Using r2SCAN in Quantum ESPRESSO, we look for the biaxial strain in the (100) plane at which the minimum direct gap of BaO2 (I4/mmm) comes to 2.631 eV, with a tolerance of 0.004 eV. Before these calculations, we relax the crystal structures with PBEsol. Our runs are limited to the settings -1.6, -0.8, 0, +0.8 and +1.6 %.

The first run, at +1.6 %, gives 2.681 eV.

I start at one end of the range, and the result is too high. This leaves settings on one side only. With 0 %, the value becomes 2.672 eV.

Since the last step brings us closer without reaching the target, we go on to -1.6 %, which gives 2.592 eV.

A straight line through the last two runs reaches the target at about -0.82 %. The nearest available setting is -0.8 %, which gives 2.633 eV.

The result falls within the tolerance, so no further run is needed.